For ZrHfSeS3 (P3m1), which biaxial strain in the (0001) plane gives a density of 5.369 g/cm³, within 0.020 g/cm³? Each run is a PBE+D3(BJ) calculation in VASP. Runs can be made only at 0, +1.2, +2.4 and +3.6 %. Settings in between cannot be run.

First run: 0 %, giving 5.518 g/cm³. Because stretching a crystal usually lowers its density and the current value is too high, the next setting to try is +1.2 %. This yields 5.415 g/cm³. Right direction, too short a step. So +2.4 % is next. Result: 5.318 g/cm³. No setting reaches 5.369 g/cm³ within the tolerance. The two neighbouring settings +1.2 % and +2.4 % give results on either side of it. Of these, +1.2 % is closer, with 5.415 g/cm³. Drawing a straight line between the results gives roughly +1.8 %.